**Finding the right biaxial strain in the (010) plane for a chosen in-plane stress in Si2GeO6 (C2)**

For Si2GeO6 (C2), the aim is an in-plane stress of -0.75 GPa, within 0.10 GPa. The question is what biaxial strain in the (010) plane gets there, and rigid-ion Morse calculations in LAMMPS answer it. Here the choice is restricted: a run can be set up at -1.6, -0.8, +0.8 and +1.6 %, but nowhere else.

A first calculation is made at -1.6 %. It returns -1.51 GPa.

It is well established that more stretching needs more tensile stress. Given that the current value is too low, +0.8 % is the natural next choice, and it yields 0.68 GPa.

Going by a straight line through the last two runs, the target should be near -0.77 %. The nearest setting, -0.8 %, produces -0.70 GPa.

That meets the target within the tolerance, so no further runs are needed.

Laid out in order, the runs described above look like this.

| strain (%) | in-plane stress (GPa) |
|---|---|
| -1.6 | -1.51 |
| 0.8 | 0.68 |
| -0.8 | -0.70 |